For BP (R-3m), the question was at which thickness of a film with (11-20) faces its mean nearest-neighbour distance would equal 1.7990 Å, within 0.0020 Å. It was answered with SevenNet-l3i5 calculations run in SevenNet 0.13.0. No runs were possible at settings other than 4.8, 6.4, 8.1 and 9.7 Å.

The first calculation was done at 8.1 Å and gave 1.8303 Å. The value exceeded the target, and one run alone gave no direction. A run at 9.7 Å followed and gave 1.8401 Å. Since the value had moved away from the target, the next setting was 6.4 Å, in the other direction. It gave 1.8166 Å. The last step went the right way but not far enough, so the next run was at 4.8 Å, further on. It gave 1.7977 Å. That value was close enough to 1.7990 Å, and the search stopped there, having taken four runs.